At which biaxial strain in the (100) plane does the minimum direct gap of AlIn3Sb2As2 (C2) come to 0.51 eV, within 0.01 eV? Calculations with HSE06 in PySCF are used to answer this. Geometries come from a prior relaxation with r2SCAN. Results can be obtained for -1.6, -0.8, 0, +0.8 and +1.6 %, and for no setting in between or beyond.

The search begins at -1.6 %, which gives 0.67 eV. The first run used the setting at one end of the range. Its value was too high. Only settings on one side are left, so -0.8 % is next. It gives 0.64 eV. Continuing in the same direction, the next run is at +0.8 % and yields 0.51 eV. With 0.51 eV at +0.8 %, the target is reached. In total, three runs were needed.